Goal: the strain along [001] under uniaxial stress at which the volume per atom of Ge3SnO8 (Cmmm) reaches 9.879 Å³, within 0.010 Å³. Calculations with rigid-ion Morse in LAMMPS answer this. Only the settings -4.5, -3, -1.5 and 0 % are available for runs.

Run 1 at 0 % gives 10.007 Å³. So far the result is too high, and stretching a crystal usually gives it more volume. The search therefore moves to −3 %, giving 9.872 Å³.

This is close enough to the target, and the search ends after two runs. Between the runs, linear interpolation places exactly 9.879 Å³ at about −2.84 %.